Which of 11 crystals of space group P4/mbm has a mean nearest-neighbour distance of 1.78 Å, within 0.03 Å? The mean nearest-neighbour distance is calculated for one candidate at a time with PET-OMAD-S in UPET 0.3.1. The following table shows each candidate with its known mean atomic mass.

```
candidate  mean atomic mass (u)
Li2Ge5                     53.9
Li2Sn5                     86.8
LaB2C2                     36.9
Y2AgGe2                    86.2
Li2Pb5                    150.0
La2CdRh2                  119.2
LiLa2Rh2                   98.1
TaNb2B2                    77.7
Ta3Ga2                    136.5
Hf3Ge2                    136.1
Li2Ga5                     51.8
```

Earlier results for crystals of space group P4/mbm show that those with a higher mean atomic mass mostly have a larger mean nearest-neighbour distance. This rule guides the choice of the next candidate.

The first candidate is Li2Sn5. Its mean nearest-neighbour distance comes out as 3.01 Å. The value exceeds the target, so a crystal with a lower mean atomic mass comes next. For LaB2C2, with 36.9 u, the result is 1.79 Å. The value is within the tolerance. This crystal is therefore the one sought, and the search ends after two runs.